**Selection of a crystal by formation energy from crystals of four elements**

Which of 16 crystals of four elements has a formation energy of −0.791 eV/atom, within 0.080 eV/atom? We calculated the formation energy with LDA in CP2K 2026.2, one candidate at a time. The following table gives the known mean atomic mass of each candidate.

| candidate | structure | mean atomic mass (u) |
|---|---|---|
| YSc3GaN5 | R3m | 36.4 |
| Sc2GaInS6 | Cm | 46.7 |
| VMoSi2Ge2 | Aem2 | 58.1 |
| AlInPI | P4mm | 74.9 |
| AlIn2Sb2As | I-4m2 | 95.8 |
| MgCdPb2N4 | I-4 | 75.9 |
| ScGaIn2N4 | P3m1 | 50.0 |
| TiCdNiTe4 | R3m | 104.2 |
| Al2B3PN4 | Cm | 17.3 |
| InGaZnO4 | Imma | 44.8 |
| AlGaSbP | R3m | 62.4 |
| In2SiGeO7 | Cm | 40.2 |
| Si3Ge5SnPb | P1 | 77.3 |
| CsLaNi4As4 | C2/m | 80.6 |
| CsKCa2Sb2 | Pmmm | 82.6 |
| MgZn2CdO4 | P1 | 41.4 |

Among crystals of four elements, a higher mean atomic mass has mostly been found together with a higher formation energy in earlier results, and the selection of candidates was guided accordingly.

1. We began with Sc2GaInS6, for which the formation energy is −1.387 eV/atom.
2. Since the result is too low, AlGaSbP, whose mean atomic mass is higher at 62.4 u, was calculated next, giving −0.240 eV/atom.
3. Fitting a straight line to the last two points, the target corresponds to a mean atomic mass near 54.9 u. VMoSi2Ge2, at 58.1 u, is the nearest candidate left and yields −0.309 eV/atom.
4. As the result exceeds the target, we turned to a crystal with a lower mean atomic mass, namely ScGaIn2N4 (50.0 u), which yields −0.753 eV/atom.

With the tolerance met, this crystal is identified as the one sought.